Using CHGNet 0.3.0 in the chgnet package, I search for the pressure that gives MgPbTeSe (P3m1) a volume per atom of 32.6 Å³, with a tolerance of 0.2 Å³. Calculations can be run at 0, 1.5, 3 and 4.5 GPa, but not at values in between or beyond these.

My first run is at 4.5 GPa and gives 30.1 Å³. The value so far is too low. Since pressure lowers the volume per atom, I moved to 3 GPa, which gave 31.4 Å³. A linear estimate from the last two runs puts the target near 1.6 GPa, so I run at 1.5 GPa, the closest setting available. It gives 32.6 Å³. With that, the target is met and no further runs are needed.